### Setting the minimum direct gap of YAlO3 (R-3c) by means of biaxial strain in the (0001) plane

This section looks for the biaxial strain in the (0001) plane that gives YAlO3 (R-3c) a minimum direct gap of 5.113 eV, within 0.010 eV. All runs use WC in FLEUR. The structures used here come from an earlier relaxation with PBE. Calculations are available only at -2, -1, 0, +1 and +2 %.

Run 1 is at +1 % and gives 4.913 eV. The value so far is below the target. The direction of change is not yet known. A second run at +2 % gives 4.710 eV. The straight line through the last two points gives 0.0 %. The nearest possible setting is 0 %. There the value is 5.040 eV. The value moved toward the target but did not reach it. A run further on, at -1 %, gives 5.117 eV. The tolerance is met. The search took four runs in total.